Among 12 crystals of space group Cm, which one has a transverse speed of sound of 2.9 km/s (within 0.1 km/s)? We compute candidates singly with SevenNet-l3i5+D3(BJ) in SevenNet. Earlier calculations give the volume per atom of each candidate, as the following table lists.

| candidate | volume per atom (Å³) |
|---|---|
| SnSiO3 | 12.680 |
| Mg4ZnCdTe6 | 32.563 |
| HfZn2SnO6 | 12.453 |
| Al2GaIn3Sb6 | 31.774 |
| Mg4TeSe3 | 27.464 |
| AlGa4As4P | 22.260 |
| MgZn4CdTe6 | 30.210 |
| MgCd2HgS4 | 24.660 |
| Sc3AlInN5 | 10.987 |
| AlIn4As4P | 26.695 |
| HfIn2SiO7 | 13.694 |
| Al3Ga5As4P4 | 21.312 |

Earlier results on crystals of space group Cm guide the search. In that group, crystals whose volume per atom is larger mostly have a lower transverse speed of sound.

A first calculation for AlIn4As4P yields 2.2 km/s. That is too low, so we take a crystal with a smaller volume per atom: Al3Ga5As4P4, with 21.312 Å³. It gives 2.9 km/s. The search ends with Al3Ga5As4P4, which gives 2.9 km/s and meets the target of 2.9 km/s.